### Adjusting strain along [100] under uniaxial stress to reach a target uniaxial stress in FeNiB2 (Pmn2_1)

Target for this series: a uniaxial stress of −0.9 GPa for FeNiB2 (Pmn2_1), within 0.2 GPa, by adjusting the strain along [100] under uniaxial stress. Calculations are done with CHGNet 0.3.0 in the chgnet package. Only the settings -1.5, -0.75, +0.75 and +1.5 % were available for the calculations.

The series began at −1.5 %, with a result of −1.8 GPa.

Given that more stretching needs more tensile stress, a value that is too low indicates on which side the next setting should lie. Accordingly, +0.75 % was chosen and gave 1.2 GPa.

According to a linear estimate based on the last two runs, the target lies at about −0.83 %. The nearest possible setting is −0.75 %, and it gave −1.0 GPa.

The result agrees with the target of −0.9 GPa within the tolerance, so no further runs are needed. The search took three runs.